A search for a wanted minimum direct gap among crystals of four elements

The task is to find, among 8 crystals of four elements, a crystal with a minimum direct gap of 1.444 eV. The tolerance is 0.090 eV. The calculations use rMS-RPBEl in VASP, one candidate at a time.

The table below gives the volume per atom for each candidate. These values come from earlier calculations.

```
candidate,volume per atom (Å³)
Ba2BiSbO6 (R-3),16.172
Ba2BiAsO6 (Fm-3m),14.956
TaAlPb2O6 (P4/mmm),12.490
AlGa4P4N (R3m),18.545
Mg2HfGeSe6 (R3),24.037
Al3AgAs2Se2 (P-4m2),24.350
Ba2BiPO6 (Fm-3m),13.899
Sc3AgAs2Se2 (P-4m2),28.750
```

Earlier results for crystals of four elements help here. In them, volume per atom and minimum direct gap mostly move in opposite directions. The choice of candidate follows from this.

1. The first crystal tried is Ba2BiSbO6. The result is 2.724 eV.
2. The value is too high. We therefore choose a crystal with a larger volume per atom. That crystal is Al3AgAs2Se2, with 24.350 Å³. It gives 1.437 eV.

This is within the tolerance of the target. This crystal is the one we were looking for.